# Finding the strain along [0001] under uniaxial stress at which Li9Ge4 (P6_3/mmc) reaches a target uniaxial stress

I ask at which strain along [0001] under uniaxial stress the uniaxial stress of Li9Ge4 (P6_3/mmc) reaches 2.4 GPa, within 0.3 GPa, and answer this with PBE calculations in GPAW 26.7.0. Only the settings -2.4, -1.2, +1.2 and +2.4 % could be computed, so the answer has to be chosen from among them.

A first calculation at +1.2 % results in 1.3 GPa. At this point my result was too low. It is known that more stretching needs more tensile stress, so the next setting I chose was +2.4 %, and it yielded 2.3 GPa. The result agrees with 2.4 GPa within the tolerance, which concluded the search. In total I made two runs.